### Films with (110) faces screened for surface energy

The question is which of 11 films with (110) faces has a surface energy of 2.52 J/m², within 0.03 J/m². I calculated the surface energy for one candidate at a time, with r2SCAN in GPAW.

From earlier calculations we have the mean nearest-neighbour distance for each candidate:

```
candidate,crystal structure,film,mean nearest-neighbour distance (Å)
RbBr(110),rock salt,14.9 Å,3.402
SnSe(110),rock salt,12.6 Å,2.773
SrS(110),rock salt,8.5 Å,2.896
LiI(110),rock salt,6.4 Å,2.922
BeSiAs2(110),I-42d,11.3 Å,2.265
Ga2GeS(110),I-42d,7.9 Å,2.400
NaBr(110),rock salt,10.5 Å,2.908
GaCuS2(110),I-42d,5.6 Å,2.240
SrMgSe2(110),P4/mmm,8.9 Å,2.812
AlN(110),zinc blende,9.3 Å,1.845
AlAs(110),zinc blende,16.1 Å,2.444
```

The choice was guided by earlier results for films with (110) faces. In those, a larger mean nearest-neighbour distance mostly came with a lower surface energy. The search began with GaCuS2(110). That gives 0.55 J/m². Too low, so I picked AlN(110), whose mean nearest-neighbour distance is smaller at 1.845 Å. Its result is 2.51 J/m². That matches the target of 2.52 J/m². The search ends with this crystal, after two runs.